## Adjusting the pressure to set the volume per atom of KTcO4 (I4_1/a)

We sought the pressure at which KTcO4 (I4_1/a) had a volume per atom of 13.767 Å³, within 0.200 Å³, and answered the question with PBE in the unnamed code. No settings other than 0, 3, 6, 9 and 12 GPa could be used for the runs.

The first run, at 6 GPa, gave 15.131 Å³. The value obtained so far was too high. Since pressure lowers the volume per atom, the next run used 12 GPa, which gave 13.750 Å³. This result met the target of 13.767 Å³ within the tolerance, which ended the search after two runs.